The aim is to find the thickness of a hydrogen-capped film with (001) faces that brings the ionisation energy of Si2Ge (C2/c) to 4.874 eV, to within 0.020 eV. Calculations use HSE06@PBE in GPAW. The structures had been relaxed beforehand with PBE. The available settings are 6.5, 9.7, 12.9 and 16.2 Å, and runs are limited to these.

The first run, at 6.5 Å, gives 5.041 eV. Starting from an extreme setting left just one direction open once the first value proved too high. Next in line is 9.7 Å, which yields 4.867 eV. This lies within the tolerance of the target, so the search ends after two runs.